# Searching for a wanted c-axis Drude plasma energy across crystals that contain boron

Which of these 12 crystals that contain boron has a c-axis Drude plasma energy of 5.6 eV, to within 0.2 eV? To find out, we calculate the c-axis Drude plasma energy for one candidate at a time, using PBEsol in GPAW 26.7.0. The following table gives one value per candidate: its volume per atom, as found in earlier calculations.

```
candidate  structure  volume per atom (Å³)
MoB2          P6/mmm                 8.624
LuB2          P6/mmm                10.885
Hf2BC           R-3m                13.015
TaB2          P6/mmm                 9.053
LaPt2B2C      I4/mmm                13.252
LaNi2B2C      I4/mmm                11.402
ScB2          P6/mmm                 9.811
CrB2          P6/mmm                 7.419
WB2             R-3m                 9.058
V2B        CdI2 type                11.173
HfTiB2        P4/mmm                12.676
ZrB2          P6/mmm                10.049
```

Among crystals that contain boron, a larger volume per atom mostly goes together with a lower c-axis Drude plasma energy, as earlier results show. This gives us a useful hint for choosing the next candidate. To begin, we calculate V2B and obtain a c-axis Drude plasma energy of 3.4 eV. Too low. So the next pick has a smaller volume per atom. TaB2, with 9.053 Å³, gives 9.3 eV. From a straight line through the two most recent results, we aim for a volume per atom of about 10.382 Å³. The nearest candidate left is ZrB2, at 10.049 Å³, and the calculation gives 4.3 eV. The last two results define a straight line, and that line meets the target at a volume per atom of about 9.790 Å³. Of the remaining candidates, ScB2, with 9.811 Å³, is the best match. It gives 5.4 eV. This lies close enough to 5.6 eV, so the search ends with this crystal after four runs.